**Finding the thickness of a film with (10-11) faces that gives SrMg2As2 (P-3m1) a chosen ionisation energy**

The aim is to find the thickness of a film with (10-11) faces at which SrMg2As2 (P-3m1) has an ionisation energy of 4.36 eV, to within 0.01 eV. Each trial setting is calculated with HISS using the unnamed plane-wave code. The structures were not relaxed with the method used for these calculations. They come from an earlier relaxation with HSE06. Runs are available at 6.8, 10.1, 13.5 and 16.9 Å and at no other settings.

At 6.8 Å, the starting point, the calculation yields 4.42 eV. With the first run at a limit of the range and its value too high, the remaining choices all lie on one side. The run at 13.5 Å yields 4.34 eV. Since the results at 6.8 Å and 13.5 Å bracket the target, we try 10.1 Å, which lies between the two, and get 4.36 eV. The result is close enough to the target of 4.36 eV, and no further runs are needed.